# Screening of crystals of space group P3m1 for a target band gap

The objective was a band gap of 0.546 eV, within 0.060 eV, from one of 12 crystals of space group P3m1. Candidates were calculated one after another in FLEUR with PBE. The crystal structures had been relaxed with LDA beforehand.

For all candidates, the mean atomic mass was available beforehand, as listed below.

| candidate | mean atomic mass (u) |
|---|---|
| GaBiN2 | 77 |
| Al2InSb3 | 89 |
| MgCd3O4 | 53 |
| Al4GaInN6 | 31 |
| AlGa2As3 | 65 |
| Al2GaP3 | 36 |
| Si3Ge | 39 |
| Ga5InSb3As3 | 88 |
| Ta2GeC | 112 |
| CdPbTe2 | 144 |
| Ga5InSbAs5 | 80 |
| AlGa2N3 | 35 |

The candidates were ordered using a trend found in earlier results for crystals of space group P3m1: those with a higher mean atomic mass mostly had a smaller band gap. The first candidate was Ga5InSbAs5, with a band gap of 0.000 eV. Too low. The next candidate, AlGa2As3, had a lower mean atomic mass (65 u) and gave 0.947 eV. A linear estimate from the last two results placed the target near a mean atomic mass of 71 u. The closest remaining candidate, GaBiN2 at 77 u, returned 0.000 eV. Result: no crystal found. The rule used for the search, together with the results obtained, indicated a mean atomic mass between 65 u and 77 u. None of the candidates not yet tried lay within those limits. The closest was AlGa2As3, at 0.947 eV. In total, three runs were made.